Using biaxial strain in the (0001) plane to adjust the volume per atom of Si3Ge4 (R3m)

The goal is a volume per atom of 20.4 Å³ for Si3Ge4 (R3m), with a tolerance of 0.1 Å³. We vary the biaxial strain in the (0001) plane and calculate each case with PET-MAD-S 1.6 in UPET 0.3.1. Not every setting can be computed. The runs are limited to -3.6, -2.4, -1.2 and 0 %.

A first calculation at -2.4 % gives 20.8 Å³. Here the result is too high. Since stretching a crystal usually gives it more volume, we can tell where to look rather than guess. The next run uses -3.6 %, and it yields 20.4 Å³. We are now within the tolerance, and the search is complete.